Using r2SCAN in VASP 6.6.1, we look for the biaxial strain in the (001) plane at which the minimum direct gap of ZrHfO4 (P-4m2) equals 5.02 eV to within 0.03 eV. The choice is limited to -1.2, 0, +1.2 and +2.4 %. Runs at other settings are not possible.

The first run, at 0 %, gives 4.93 eV. The result lies below the target, but a single run says nothing about the direction. A second run at -1.2 % gives 5.01 eV. With this result inside the tolerance, the search is complete. It took two runs in total.